Worked example: finding the pressure at which Sr2ZrHfO6 (Fm-3m) reaches a chosen minimum direct gap

In this exercise we ask at which pressure the minimum direct gap of Sr2ZrHfO6 (Fm-3m) reaches 3.556 eV, within 0.009 eV. We answer it with PBEsol calculations in GPAW. For this exercise, a calculation can be done at 0, 5, 10 and 15 GPa, but not in between or beyond these values.

As a starting point we take 0 GPa, which gives 3.475 eV. We began at one end of the range and got a value below the target. The search can only continue in one direction now. Trying 10 GPa gives 3.571 eV. The target lies between the results at 0 GPa and 10 GPa, so we try 5 GPa, which lies between them. It gives 3.527 eV. No setting meets the target. The neighbouring settings 5 GPa and 10 GPa give results on either side of 3.556 eV, yet both miss the tolerance. Of the two, 10 GPa comes closest with 3.571 eV. Drawing a straight line between them, we would expect the target at about 8.3 GPa.